### Finding, among crystals that contain tin, a crystal that meets a required mean nearest-neighbour distance

This section follows a search among 15 crystals that contain tin for a mean nearest-neighbour distance of 2.18 Å, within 0.04 Å, in which the candidates are calculated one at a time with PBEsol in GPAW. The table below lists the mean atomic mass, already known, for each of the candidates.

```
candidate       structure  mean atomic mass (u)
SnAs            rock salt                 96.82
SnO             rock salt                 67.35
Sr3Zr3Sn2C2         P-4m2                 79.80
TiSiSnC            Pmn2_1                 51.67
Si2GeSnO8           P-4m2                 31.29
GeSn           I2_12_12_1                 95.67
SnO2                 Fddd                 50.24
MgAuSn       half-Heusler                113.33
In3CuAu2Sn6          P3m1                126.18
Ge5Sn2C              P3m1                 76.57
Ta3Sn               Pm-3n                165.39
Ti2SnPbS6          P4/mmm                 61.40
Ge2SnTe2Se           P3m1                 99.69
Zn3Ag3GeSn             Pm                 88.89
CuAuSnSb             P3m1                125.25
```

Earlier results for crystals that contain tin show that those with a higher mean atomic mass mostly have a larger mean nearest-neighbour distance as well, and this guides the choice among the candidates.

Taking Zn3Ag3GeSn as the first candidate, we obtain a mean nearest-neighbour distance of 2.71 Å.

Since the result exceeds the target, we turn to a lower mean atomic mass and take SnO2, with 50.24 u, which gives 1.92 Å.

The last two results, read as a straight line, place the target at a mean atomic mass of about 62.96 u. This points to Ti2SnPbS6, the nearest of the remaining candidates at 61.40 u, which gives 2.54 Å.

A linear estimate through the last two points gives a mean atomic mass of about 54.92 u for the target. The remaining candidate closest to this is TiSiSnC, with 51.67 u, and the calculation gives 2.18 Å.

This meets the target 2.18 Å within the tolerance, and the search among the crystals concludes after four runs.